We determine, with PBEsol calculations in VASP, the pressure that brings the lattice parameter b of HfTiSi2 (Cmmm) to 4.31 Å within 0.01 Å. Calculations are available only at 0, 5, 10 and 20 GPa.

The search begins at 10 GPa, with a result of 4.24 Å. The value so far is too low. Since pressure usually shortens the lattice parameters, the next setting is 5 GPa, which gives 4.31 Å. With this result inside the tolerance, the search is complete after two runs.